# Picking from crystals that contain germanium a crystal with the right band gap

Here is the search for a band gap of 0.9 eV, within 0.1 eV, among 10 crystals that contain germanium. The band gap was calculated for one candidate at a time, with RPBE in GPAW.

Here are the volumes per atom of the candidates, as known from previous calculations:

| candidate | volume per atom (Å³) |
|---|---|
| GeO2 (rutile) | 9.99 |
| SiGe (wurtzite) | 22.55 |
| Si3Ge (P-4m2) | 21.68 |
| Ge4Te3S (Pm-3m) | 26.23 |
| TaGe (P6_3/mmc) | 22.72 |
| SiGe2Sn (P-4m2) | 26.39 |
| Si7Ge (Amm2) | 21.27 |
| ZrSi2GeO8 (Cmm2) | 9.93 |
| Si4GeC (P3m1) | 17.97 |
| Si3Ge5 (P-43m) | 23.02 |

Earlier results for crystals that contain germanium show that those with a larger volume per atom mostly have a smaller band gap, and I used that to guide the choice.

The search began with Si7Ge, giving 0.6 eV. Too low, so I moved to a crystal with a smaller volume per atom, namely Si4GeC (17.97 Å³), which gave 0.0 eV. The value for Si4GeC moved away from the target rather than towards it, a sign that the volume per atom alone doesn't decide things. Being below the target, this pointed towards a smaller volume per atom, so I took GeO2 next, with a volume per atom of 9.99 Å³, and got 1.0 eV. This crystal fits the target, so no further candidates needed checking.